Among 12 crystals that contain indium, the question is which has a Young's modulus of 91.05 GPa, within 3.00 GPa. To answer it, candidates are calculated in turn with MACE-MPA-0 in MACE.

For each candidate, the formation energy is already known from previous calculations:

```
candidate       structure  formation energy (eV/atom)
ScAl2InS6              R3                      -1.072
GaIn2As2P              Cm                      -0.275
InNi2Sb            Pmn2_1                      -0.143
Ga3InSb3P              Pm                      -0.156
GaInTe2            P4/mmm                      -0.276
Al8In2Sb2As3P5         Cm                      -0.402
InCuGe2O6              R3                      -1.517
In3Rh2              P-3m1                      -0.393
LiInAsCl              R3m                      -0.921
Mg2In2O5         P6_3/mmc                      -2.122
InBiC3N6              R3c                       0.032
AlGa2In3Sb6            Cm                      -0.133
```

Within crystals that contain indium, the Young's modulus has mostly been lower where the formation energy is higher, according to earlier results. This rule, limited to crystals that contain indium, steers the choice of candidates.

For AlGa2In3Sb6, the first candidate, the calculated Young's modulus is 54.79 GPa. Since the result lies below the target, we turn to a crystal with a lower formation energy. This is LiInAsCl, at -0.921 eV/atom, and it gives 36.99 GPa. The result for LiInAsCl moved away from the target, against the rule of thumb, so the formation energy is not all that counts. The search continues. Since the result lies below the target, we turn to a crystal with a lower formation energy. This is Mg2In2O5, at -2.122 eV/atom, and it gives 112.72 GPa. The value is too high. A higher formation energy should help, so InCuGe2O6 (-1.517 eV/atom) is next. Its result is 148.98 GPa. Contrary to the rule of thumb, InCuGe2O6 takes the value further from the target. Clearly the formation energy is not the only factor, and we go on. Since the result lies above the target, we turn to a crystal with a higher formation energy. This is ScAl2InS6, at -1.072 eV/atom, and it gives 90.35 GPa. At 90.35 GPa, the value for ScAl2InS6 is close enough to 91.05 GPa, so the search is complete after five runs.